At which biaxial strain in the (100) plane does the mean nearest-neighbour distance of LaYV2O8 (I-4) come to 1.8308 Å, within 0.0006 Å? This is determined from PBEsol calculations carried out in GPAW. Calculations can be carried out only at -3, -2, -1 and 0 %.

The initial run is made at 0 % and yields 1.8384 Å.

The current value is too high. It is known that stretching a crystal usually moves its atoms apart. The search therefore moves to -2 %, which yields 1.8311 Å.

With this result inside the tolerance, the search ends.